### Selection of a crystal with a chosen Young's modulus from crystals of space group Cmm2

The search concerns 14 crystals of space group Cmm2. The aim is to find one with a Young's modulus of 313 GPa ± 10 GPa, calculating the candidates one at a time with PET-OMat-S in UPET. Earlier calculations give the volume per atom for every candidate. The values are as follows.

```
candidate     volume per atom (Å³)
Zn3CdTeSe2S                  25.64
W3Mo5                        15.94
Mn3Fe5                       11.26
Ta2WMoSi8                    14.19
TaAg3Te2S2                   30.88
MnFeCo2                      11.29
NbIrRu2O8                    11.19
Cu2AuAsSe2S2                 21.76
Nb3W4Mo                      16.86
NbW2Mo3                      16.29
Mg3Be3Cd2S8                  20.17
Ca3CdI2N2                    29.36
TaWMo2Si8                    13.89
TaNbWMo3                     16.59
```

Among crystals of space group Cmm2, a larger volume per atom has mostly gone with a lower Young's modulus in earlier results. The choice of candidates follows this.

The first candidate is Ca3CdI2N2. Its Young's modulus comes out as 20 GPa. This is too low, so a crystal with a smaller volume per atom is next: Ta2WMoSi8, with 14.19 Å³. It gives 340 GPa. A linear estimate places the target at a volume per atom of about 15.47 Å³. Among those not yet calculated, W3Mo5 comes closest with 15.94 Å³. It yields 319 GPa. The search is complete. This crystal is the one that was looked for.